Calculations with SevenNet-l3i5+D3(BJ) in SevenNet 0.13.0 are made one candidate at a time, to find which of 11 crystals that contain oxygen has a Young's modulus of 162.47 GPa, within 5.00 GPa.

Each candidate's formation energy has been calculated before, and the values are listed below.

| candidate | formation energy (eV/atom) |
|---|---|
| Ga2InCuO4 (P-6m2) | −1.393 |
| Y2SiGeO7 (C2/m) | −2.967 |
| Li2TaNbO6 (P4mm) | −2.534 |
| BiSbBr2O2 (Imma) | −1.280 |
| Na2NbSbO6 (R-3) | −2.074 |
| Na2InH4IO4 (P4/nmm) | −1.341 |
| Ca4BiAsO (Cmcm) | −1.672 |
| AlInO3 (Imma) | −2.297 |
| ZrO2 (P4_2/nmc) | −3.378 |
| AlInO3 (Cm) | −2.209 |
| Mg2Ga2O5 (P2_1/m) | −2.278 |

Among crystals that contain oxygen, a higher formation energy has mostly gone together with a lower Young's modulus in earlier results, and that pattern guides the search. First up is Na2InH4IO4, with a result of 33.51 GPa. To bring the value up, a crystal with a lower formation energy is chosen: Li2TaNbO6, at −2.534 eV/atom. It gives 154.83 GPa. Below the target, then. Next in line is Y2SiGeO7, chosen for its lower formation energy of −2.967 eV/atom, and it gives 130.85 GPa. Here Y2SiGeO7 goes the wrong way, which shows that formation energy is not the whole story. The search continues. Since the value is below the target, ZrO2 follows, its formation energy of −3.378 eV/atom being lower. It returns 165.65 GPa. That matches the target of 162.47 GPa, so this crystal is the one sought.